### Biaxial strain in the (100) plane as a route to a target in-plane stress in Ta3S2 (Aem2)

For Ta3S2 (Aem2), we seek the biaxial strain in the (100) plane at which the in-plane stress comes to 5.6 GPa within 0.7 GPa, using PBE calculations in the unnamed plane-wave code. Calculations are available only at -3, -1.5, +1.5 and +3 %, so the answer must be chosen from these settings.

In the first run, at -3 %, the value obtained is -8.8 GPa. Because more stretching needs more tensile stress, a value that is too low calls for a move to +1.5 %. That setting gives 3.2 GPa. A linear estimate from the last two results puts the target at about +2.4 %, so the run is made at +3 %, the closest setting available, and gives 5.5 GPa. This meets the target of 5.6 GPa within the tolerance, and no further runs are needed.